**Ni4CuAgSn2 (R-3m): density against strain along [0001] under uniaxial stress**

Aim: find the strain along [0001] under uniaxial stress at which Ni4CuAgSn2 (R-3m) has a density of 9.81 g/cm³ (tolerance 0.01 g/cm³). Method: PBEsol, run in GPAW 26.7.0. Possible settings for the runs: 0, +0.75, +1.5 and +2.25 % only.

Starting at +1.5 % gives 9.85 g/cm³. +2.25 % next, because the value is too high and stretching a crystal usually lowers its density. Result: 9.82 g/cm³. That meets the target of 9.81 g/cm³ within tolerance. No further runs needed.